To find the biaxial strain in the (0001) plane at which the volume per atom of InCuO2 (R-3m) comes to 15.23 Å³ within 0.04 Å³, we ran revPBE calculations in SIESTA. Only the settings -2, -1, 0, +1 and +2 % were available for the runs.

The first run, at −2 %, gave 14.38 Å³. Because stretching a crystal usually gives it more volume and the last result was too low, the next setting followed directly: −1 %. Its run gave 14.58 Å³.

From a linear estimate through the last two runs, the target lay at about +2.3 %. We ran the nearest available setting, +2 %, and got 15.21 Å³. This was close enough to 15.23 Å³, which ended the search after three runs.